### Choice of biaxial strain in the (001) plane for a target band gap of NbAlPb2O6 (P4/mmm)

Target: a band gap of 0.755 eV for NbAlPb2O6 (P4/mmm), within 0.008 eV. The biaxial strain in the (001) plane is varied, and each run is calculated with PBEsol in SIESTA 5.4.2. Results can be obtained for -1, 0, +1 and +2 %, but not for intermediate or other settings.

The run at +1 % comes first and gives 0.704 eV. Since the value is too low and one point gives no direction, +2 % is tried next, giving 0.658 eV.

By linear estimate from the last two runs, the target lies at about −0.1 %. The run at 0 %, the nearest setting available, gives 0.756 eV. The result meets the target of 0.755 eV within tolerance, so the search stops here, after three runs.

All runs so far, in chronological order:

| strain (%) | band gap (eV) |
|---|---|
| 1 | 0.704 |
| 2 | 0.658 |
| 0 | 0.756 |